Candidates: 9 crystals that contain silicon. Target minimum direct gap: 3.672 eV, within 0.200 eV. Method: r2SCAN in VASP, one candidate at a time. The geometries are LDA-relaxed.

For every candidate, the mean atomic mass is already known:

```
candidate   structure  mean atomic mass (u)
SnSiO4           Cmmm                    35
SiO2           P6_222                    20
ZrSiO4           Amm2                    31
SiO2           C222_1                    20
MgSiP2         Pna2_1                    29
Si2Ge            P3m1                    43
ZrSi5N8           I-4                    25
SiC            P6_3mc                    20
Zn4Si3GeN8        P-4                    33
```

Earlier results cover crystals that contain silicon. In these, the minimum direct gap is mostly smaller where the mean atomic mass is higher. The search uses this as a guide.

The opening candidate, ZrSiO4, yields 5.468 eV. The result exceeds the target. So the search moves to a higher mean atomic mass, picking Si2Ge (43 u). The result is 1.442 eV. Linear estimate for the mean atomic mass: about 36 u. Nearest remaining candidate: SnSiO4, at 35 u. Result: 3.179 eV. Fitting a straight line to the last two points gives a mean atomic mass of about 33 u. Zn4Si3GeN8, at 33 u, is the nearest match left. It yields 3.593 eV. This is the crystal sought. The search ends.